Search over biaxial strain in the (001) plane for a target mean nearest-neighbour distance of BaSrZr2O6 (Amm2)

The biaxial strain in the (001) plane giving a mean nearest-neighbour distance of 2.247 Å ± 0.001 Å for BaSrZr2O6 (Amm2) is sought. Runs are made with MACE-MPA-0 in MACE. Only the settings -1, 0, +1 and +2 % are available for calculation.

Run 1, at +2 %: 2.255 Å.
Result so far: too high. It is known that stretching a crystal usually moves its atoms apart. Accordingly, 0 % was run next and gave 2.239 Å.
The last two runs, joined by a straight line, put the target near +1.0 %. At +1 %, the nearest available setting, 2.247 Å is obtained.
The result lies within the tolerance of the target, so the search was ended after three runs.